# A search for a set maximum zone-centre phonon frequency without LO shift across crystals that contain sulfur

Among 8 crystals that contain sulfur, we look for one whose maximum zone-centre phonon frequency without LO shift equals 557 cm⁻¹ within 10 cm⁻¹. The unnamed code calculates the maximum zone-centre phonon frequency without LO shift at the PBEsol level for one candidate at a time.

Earlier calculations supply the volume per atom for every candidate. The table collects these values.

| candidate | structure | volume per atom (Å³) |
|---|---|---|
| Tl2CuAgS4 | I-4 | 23.288 |
| MgHgS2 | Cm | 23.846 |
| Zn3BeS4 | P-43m | 17.848 |
| Sn2SN2 | P6_3/mmc | 14.898 |
| Cd4TeSe2S | Pm | 28.607 |
| ZnCdSeS | Pmm2 | 23.408 |
| NbCu3S4 | P-43m | 19.928 |
| ZnCu2PbSe2S2 | Fmm2 | 21.726 |

Earlier results show a trend within crystals that contain sulfur. A larger volume per atom mostly comes with a lower maximum zone-centre phonon frequency without LO shift, which points to the next candidate. The first calculation, for Cd4TeSe2S, returns a maximum zone-centre phonon frequency without LO shift of 264 cm⁻¹. Too low. The next choice is NbCu3S4, with a smaller volume per atom of 19.928 Å³, and it returns 433 cm⁻¹. The value undershoots, so we select Sn2SN2, whose volume per atom of 14.898 Å³ is smaller. This gives 571 cm⁻¹. That is too high, so the next candidate has a larger volume per atom: Zn3BeS4, at 17.848 Å³. It gives 506 cm⁻¹. After four runs, the search stops with no hit. The rule that guides it points to a volume per atom from 14.898 Å³ to 17.848 Å³, and the remaining candidates all lie outside that window. Sn2SN2 comes closest, with 571 cm⁻¹.